Finding the biaxial strain in its plane that gives ZrAsBr (single layer) the wanted minimum direct gap

We want to find the biaxial strain in its plane at which ZrAsBr (single layer) has a minimum direct gap of 1.97 eV, within 0.01 eV. The runs are done with PBE in CP2K. Keep in mind that calculations are available only at 0, +1, +2 and +4 %, so the answer has to be one of these settings.

We start at 0 % and obtain 1.94 eV.

A value that is too low at an extreme setting leaves only one direction open. Accordingly, +1 % was examined next, and it gave 1.97 eV. This is within the tolerance, so the search stops here.